Goal: among 14 crystals of space group F-43m, find one whose formation energy is −2.1514 eV/atom within 0.0900 eV/atom. Calculations use revPBE in SIESTA 5.4.2, one crystal at a time.

We already have the mean atomic mass for each crystal, listed below.

| candidate | mean atomic mass (u) |
|---|---|
| Mg2CdPb | 92 |
| AlCu2Ru | 64 |
| SrTiSnPbO6 | 56 |
| TiCo4Mo | 63 |
| GeSnO4 | 43 |
| HfGeO4 | 53 |
| SiGeO4 | 27 |
| TiGeO4 | 31 |
| BaSrZrRuO6 | 51 |
| LaMgAlAu | 97 |
| Zn2CdPb | 113 |
| AlNiCu2 | 53 |
| SnSiO4 | 35 |
| ZnCuO2 | 40 |

Earlier results show a trend for crystals of space group F-43m. A higher mean atomic mass usually comes with a higher formation energy. We choose candidates with this in mind.

The first candidate is HfGeO4. Its formation energy comes out as −2.2589 eV/atom.

The value is below the target. We move to a higher mean atomic mass and try SrTiSnPbO6 (56 u), which gives −2.2153 eV/atom.

That is the crystal we were after. The search ends.